Finding the share of P replaced by N that gives GaP (R-3m) a chosen volume per atom

We want the volume per atom of GaP (R-3m) to come to 12.516 Å³, within 0.400 Å³, and ask which share of P replaced by N achieves this. The answer comes from MACE-MPA-0 calculations in MACE. We can carry out runs at 0, 16.7, 83.3 and 100 % and at no other settings.

At 16.7 %, the starting point, the result is 18.866 Å³. This is too high, and a single run does not tell us which way to go. A second run at 83.3 % gives 13.727 Å³. Drawing a straight line through the last two results, we expect the target at roughly 99 %. We run at 100 %, the closest available setting, and obtain 12.539 Å³. This meets the tolerance, and no further runs are needed.